## The share of Sn replaced by Pb at which ThCoSn (P-62m) reaches the wanted lattice parameter a

We looked for the share of Sn replaced by Pb that brings the lattice parameter a of ThCoSn (P-62m) to 7.3733 Å, with a tolerance of 0.0080 Å, using r2SCAN in the unnamed plane-wave code. Only the settings 0, 33.3, 66.7 and 100 % were possible for the runs.

The run at 0 % comes out at 7.3352 Å. The value from the first run, at the extreme setting, was too low. With only one direction left to go, we moved on to 33.3 %. This run gave 7.3779 Å. That lies within the tolerance of the target, so no more runs are needed. If we interpolate between our runs, the value would be exactly 7.3733 Å at roughly 29.7 %.